This search looks among 13 crystals that contain chlorine for a density of 2.64 g/cm³ within 0.10 g/cm³. Candidates are taken one by one, and each is calculated with PET-OMAD-S in UPET.

We already have the mean atomic mass for each crystal, as follows.

```
candidate   structure  mean atomic mass (u)
Cs2InCuCl6      P-3m1                  65.7
K10N3Cl         P-6m2                  33.5
Na3ClO          Pm-3m                  24.1
K2InAgCl6       Fm-3m                  51.4
SrCl2        fluorite                  52.8
Cs2GeI3Cl3        R3m                  91.7
KAgCl2         P4/mmm                  54.5
Rb2PtCl6        Fm-3m                  64.3
LiAgCl2        P4/mmm                  46.4
Rb6BrCl5         Cmmm                  64.2
Tl2BrCl          Imma                 131.0
Ca6SbPCl6      P4/mmm                  43.3
Cu4BN2Cl       P4/mmm                  41.1
```

Earlier results for crystals that contain chlorine show that those with a higher mean atomic mass mostly have a higher density, and we use this to guide the choice.

Cs2GeI3Cl3 is the first candidate. Its result is 4.18 g/cm³.

The result is too high. Going to a lower mean atomic mass leads us to Rb6BrCl5 (mean atomic mass 64.2 u), with a result of 3.54 g/cm³.

We next take Na3ClO, whose mean atomic mass of 24.1 u is closest to the linear estimate of 25.5 u from the last two results. It gives 2.21 g/cm³.

From a straight line through the two most recent results, the target corresponds to a mean atomic mass of about 37.1 u. The closest remaining crystal is K10N3Cl (33.5 u), with a result of 1.58 g/cm³.

This goes against the rule: K10N3Cl is further from the target, not closer. The mean atomic mass evidently does not decide everything, and the search goes on. Because the last result is too low, the next choice is KAgCl2, a crystal with a higher mean atomic mass (54.5 u). It gives 3.68 g/cm³.

A linear estimate from the last two results places the target near a mean atomic mass of 44.1 u. The nearest remaining candidate is Ca6SbPCl6 (43.3 u), which yields 2.64 g/cm³.

This crystal meets the target within the tolerance, and no further candidates need to be checked.